The question is which of 13 films with (110) faces has an electron affinity of 4.098 eV, within 0.100 eV. I calculate the electron affinity with HSE06@PBE in GPAW, one candidate at a time. The crystal structures were relaxed beforehand with PBE.

The candidates and their band gaps, taken from earlier calculations, are listed below.

| candidate | crystal structure | film | band gap (eV) |
|---|---|---|---|
| Na2Se(110) | – | 10 Å, Na at the surface | 2.85 |
| Ga5Sb3As2(110) | – | 11 Å, As at the surface | 0.84 |
| CdSe(110) | zinc blende | 8.8 Å | 2.06 |
| PbTe(110) | rock salt | 4.6 Å | 1.63 |
| GaInN2(110) | I-42d | 5.1 Å | 1.49 |
| MgHfN2(110) | I-42d | 5.1 Å | 2.24 |
| CsTlICl(110) | P4mm | 3.5 Å | 3.63 |
| Ge2N2O(110) | Imm2 | 11.8 Å | 2.91 |
| ZnS(110) | zinc blende | 7.7 Å | 3.52 |
| AlP(110) | zinc blende | 17.5 Å | 1.89 |
| CdTe(110) | zinc blende | 11.7 Å | 1.87 |
| SiS2(110) | – | 10 Å, S at the surface | 3.57 |
| BP(110) | zinc blende | 11.3 Å | 1.07 |

Earlier results for films with (110) faces show that those with a larger band gap mostly have a smaller electron affinity. This relation guides the choice among the candidates.

1. For MgHfN2(110), the first candidate, I get 2.374 eV.
2. Below the target, so next comes Ga5Sb3As2(110), whose band gap is smaller at 0.84 eV. It gives 4.059 eV.

This is the crystal I was looking for, so the search ends here.